The question is which of 15 crystals that contain copper has a maximum zone-centre phonon frequency without LO shift of 305 cm⁻¹ within 10 cm⁻¹. To answer it, we calculate the maximum zone-centre phonon frequency without LO shift with PET-OMat-S in UPET 0.3.1, taking the candidates one by one.

As a guide, the following table gives the known mean atomic mass of each candidate.

| candidate | structure | mean atomic mass (u) |
|---|---|---|
| CdCu3O4 | Cm | 46 |
| TiCu | CsCl type | 56 |
| CoNiCu | Fmm2 | 60 |
| Cu8Pt | I4/mmm | 78 |
| TaCu2Ru | P4/mmm | 102 |
| In2CuAu4Sn | Pmm2 | 150 |
| Ta2CuRu | P4/mmm | 132 |
| CuPd | CsCl type | 85 |
| ZrNbCu2 | Pmma | 78 |
| InNiCuSn | F-43m | 89 |
| Ti4Al3CoCu8 | P4/mmm | 52 |
| Co2Cu3 | Immm | 62 |
| Al4NiCu2Ru | Pmmm | 49 |
| Co4NiCu2Ir | P2/m | 77 |
| Al3CuPt | I4mm | 68 |

For crystals that contain copper, earlier results suggest that the mean atomic mass and the maximum zone-centre phonon frequency without LO shift tend to move in opposite directions: a higher mean atomic mass mostly comes with a lower maximum zone-centre phonon frequency without LO shift. This helps us choose among the candidates. We start with TaCu2Ru, whose maximum zone-centre phonon frequency without LO shift comes out as 228 cm⁻¹. Since the value is too low, the search turns to a lower mean atomic mass, choosing Co4NiCu2Ir (77 u). It gives 290 cm⁻¹. A straight line through the last two results puts the target at a mean atomic mass of about 71 u. Of the crystals left, Al3CuPt comes nearest, with 68 u, and it gives 303 cm⁻¹. The result lies close enough to the target of 305 cm⁻¹, and this crystal is therefore the one sought.